## Adjustment of biaxial strain in the (0001) plane to reach a specified maximum zone-centre phonon frequency without LO shift for InAs (wurtzite)

A target maximum zone-centre phonon frequency without LO shift of 219.2 cm⁻¹ for InAs (wurtzite), within 0.8 cm⁻¹, is approached by varying the biaxial strain in the (0001) plane, with each run computed using PBEsol in GPAW. The search was confined to the discrete settings -3, -2, -1 and 0 %.

At 0 %, a value of 212.5 cm⁻¹ is obtained. The value from the first run at an extreme setting was found to be too low, which left settings on one side only. -1 % was taken next and gave 217.2 cm⁻¹. The previous step brought the value closer to the target without reaching it. Continuing to -2 % gives 221.3 cm⁻¹. No setting meets the tolerance. The neighbouring settings -2 % and -1 % give results either side of the target of 219.2 cm⁻¹, but neither lies close enough. The nearer is -1 %, with 217.2 cm⁻¹, and a straight line between the two results reaches 219.2 cm⁻¹ at about -1.5 %.

The runs are summarized below in chronological order.

```
strain (%)  max. phonon at Γ, no LO shift (cm⁻¹)
0                                          212.5
-1                                         217.2
-2                                         221.3
```